### The minimum direct gap of MoSeS (single layer) as a function of the strain along the line at right angles to a shortest lattice vector under uniaxial stress

The question here is at which strain along the line at right angles to a shortest lattice vector under uniaxial stress the minimum direct gap of MoSeS (single layer) comes to 1.685 eV, to within 0.007 eV. Calculations with PBEsol in GPAW 26.7.0 are used to find it. The settings open to us are limited to -1.5, -0.75, 0, +0.75 and +1.5 %, so only these can be considered.

We begin at +0.75 %, which gives 1.655 eV. The value is below the target. With only one run we cannot yet tell the direction, so we try 0 % next, which gives 1.688 eV. This is within the tolerance, so the search ends here.